Screening crystals of space group P4/mmm that contain oxygen for a target longitudinal speed of sound

Which of 10 crystals of space group P4/mmm that contain oxygen has a longitudinal speed of sound of 7.9 km/s, within 0.1 km/s? To answer this, the longitudinal speed of sound of one candidate after another is calculated with PBEsol in the unnamed plane-wave code.

The mean nearest-neighbour distance of each candidate is already known from earlier calculations and is listed in the table below.

| candidate | mean nearest-neighbour distance (Å) |
|---|---|
| KSrNb2O6 | 2.1626 |
| Ba2TaAlO6 | 2.1250 |
| CaZrAl2O6 | 1.9656 |
| BaSrTa2O6 | 2.1813 |
| Ti2Pb2O5 | 2.1246 |
| SrTi2SnO6 | 2.1066 |
| NaLaTi2O6 | 2.0754 |
| SrCaRu2O6 | 2.0990 |
| MgZrAl2O6 | 1.9511 |
| SrZrAl2O6 | 1.9768 |

Earlier results for crystals of space group P4/mmm that contain oxygen show that those with a larger mean nearest-neighbour distance mostly have a lower longitudinal speed of sound. This trend guides the choice of the next candidate. Starting with SrZrAl2O6, we obtain 8.5 km/s. As the result exceeds the target, we turn to a crystal with a larger mean nearest-neighbour distance, namely NaLaTi2O6 (2.0754 Å), which yields 8.0 km/s. The result falls within the tolerance, so this crystal is the one sought, found after two runs.